The volume per atom of Al3B5N8 (Pmm2) should come to 9.7 Å³ (tolerance 0.1 Å³). The pressure is varied, and each setting is calculated with rev-vdW-DF2 in Quantum ESPRESSO. Calculations are limited to 0, 1.5, 3, 4.5 and 6 GPa.

The first setting tried is 0 GPa, which gives 10.3 Å³. So far the value is too high. Known from physics: pressure lowers the volume per atom. Next run uses 1.5 GPa and gives 9.9 Å³. Continuing past the last setting, 4.5 GPa is tried and yields 9.4 Å³. Drawing a straight line through the two latest results points to roughly 2.7 GPa. At 3 GPa, the nearest setting, the value is 9.7 Å³. This meets the target of 9.7 Å³. Search ends.

Each run from the steps above appears here in sequence.

```
pressure (GPa)  volume per atom (Å³)
0                               10.3
1.5                              9.9
4.5                              9.4
3                                9.7
```